# The band gap of Si3N4 (Fd-3m) as a function of share of Si replaced by Ge

For Si3N4 (Fd-3m), we want the share of Si replaced by Ge at which its band gap equals 3.153 eV within 0.060 eV. Runs with PBE in VASP 6.6.1 settle this. All structures used here had first been relaxed with PBEsol. Only the settings 0, 33.3, 66.7, 83.3 and 100 % were available for the calculations.

Our first run is at 100 %, and it comes out at 2.180 eV. With the first run at an extreme setting and its value too low, every remaining setting lies on one side of it. Of these, we take 66.7 % next, and it gives 2.405 eV. The last step went the right way but not far enough, so we go further, to 33.3 %. It gives 3.117 eV. The result is within the tolerance, so the search is complete after three runs in total.

The runs discussed so far are summarised below in the order in which they were performed.

\begin{tabular}{lr}
\hline
share replaced (\%) & band gap (eV) \\
\hline
100 & 2.180 \\
66.7 & 2.405 \\
33.3 & 3.117 \\
\hline
\end{tabular}